The target is a mean nearest-neighbour distance of 2.8155 Å for YPtSb (half-Heusler), within 0.0009 Å. We calculate with PET-OMAD-S in UPET 0.3.1 to locate the pressure that gives it. Runs are available at 0, 0.5, 1, 1.5 and 2 GPa and at no other setting.

The first run, at 0 GPa, gives 2.8289 Å. The value so far is too high. Since pressure usually brings the atoms closer together, the search moves to 1 GPa, which gives 2.8199 Å.

Drawing a straight line through the last two results places the target near 1.49 GPa. We take 1.5 GPa, the nearest setting we can use, and obtain 2.8155 Å. With this the search reaches 2.8155 Å within the tolerance and stops.